I searched for the biaxial strain in the (001) plane at which the band gap of Al3Ga5N8 (Cm) is 2.18 eV, give or take 0.02 eV, using LDA in CP2K 2026.2. Before these calculations, I relaxed the structures with PBE. Keep in mind that the calculations can only be done at -2.4, -1.2, 0, +1.2 and +2.4 %.

The run at 0 % came first, with 2.53 eV. Since the value was too high and a single run gives no direction, I tried −2.4 % next and got 2.64 eV. On the other side, at +1.2 %, the result was 2.37 eV, after the last step had gone the wrong way. Drawing a straight line through the last two results puts the target near +3.7 %, so I went to the closest setting, +2.4 %, and got 2.18 eV. With that, the target of 2.18 eV is met within the tolerance, and the search is done.